Finding a crystal with a given effective electron mass among crystals of three elements

Among 13 crystals of three elements, we look for an effective electron mass of 0.13 mₑ within 0.03 mₑ. Candidates are run one after another with PBE in GPAW 26.7.0. The structures had been relaxed beforehand with r2SCAN.

For each candidate, the band gap from earlier calculations is as follows.

```json
[
  {"candidate": "SnSiO4 (I-4)", "band gap (eV)": 3.374},
  {"candidate": "InAgO2 (R-3m)", "band gap (eV)": 0.317},
  {"candidate": "Tl3AsS3 (R3m)", "band gap (eV)": 1.074},
  {"candidate": "SnSiO4 (Pmma)", "band gap (eV)": 2.282},
  {"candidate": "AlHO2 (Pa-3)", "band gap (eV)": 5.600},
  {"candidate": "CsCu2Br3 (Cmcm)", "band gap (eV)": 1.475},
  {"candidate": "HfZnO3 (R3c)", "band gap (eV)": 3.629},
  {"candidate": "TiSiO4 (F-43m)", "band gap (eV)": 4.097},
  {"candidate": "SnSeS (Cc)", "band gap (eV)": 1.587},
  {"candidate": "Mg3TeSe2 (P6_3mc)", "band gap (eV)": 1.635},
  {"candidate": "SiGeO4 (P1)", "band gap (eV)": 4.564},
  {"candidate": "Cd4H5F3 (P-43m)", "band gap (eV)": 0.818},
  {"candidate": "Cd6SeS5 (P3m1)", "band gap (eV)": 0.801}
]
```

For crystals of three elements, earlier results mostly pair a larger band gap with a larger effective electron mass. Candidates are picked with this in mind.

We start with SnSiO4 (Pmma), which gives 0.55 mₑ. Above target, so we choose a smaller band gap. CsCu2Br3 (1.475 eV) gives 0.33 mₑ. A linear estimate based on the last two results gives a band gap of about 0.741 eV. Of the remaining crystals, Cd6SeS5 is closest at 0.801 eV, and its result is 0.11 mₑ. With this result, the crystal that was looked for is found after three runs.